Which biaxial strain in its plane brings the mean nearest-neighbour distance of ScGe2SbSe5 (single layer) to 2.7565 Å, within 0.0030 Å? PBEsol calculations in GPAW give the answer. We can run at -3, -1.5, 0, +1.5 and +3 % only.

Starting at 0 % gives 2.7264 Å. Stretching a crystal usually moves its atoms apart. With the current value too low, the next setting is +3 %, which yields 2.7562 Å. That is close enough to the target of 2.7565 Å, and the search stops after two runs.